# Which share of Pb replaced by Si brings the density of YAgPb (P-62m) to a set value?

The task is to find the share of Pb replaced by Si at which YAgPb (P-62m) has a density of 7.313 g/cm³, within 0.100 g/cm³. Calculations with PBE in VASP provide the answer. Only the settings 0, 33.3, 66.7 and 100 % are available for runs.

A first calculation at 0 % gives 8.918 g/cm³. The first value is too high, and the setting behind it already lies at the edge of the range. The remaining candidates all lie on one side, and 33.3 % comes next. It yields 8.129 g/cm³. A linear estimate from the last two runs points to about 68 %. You take the closest setting, 66.7 %, and get 7.258 g/cm³. The value is within the tolerance, and the search ends after three runs.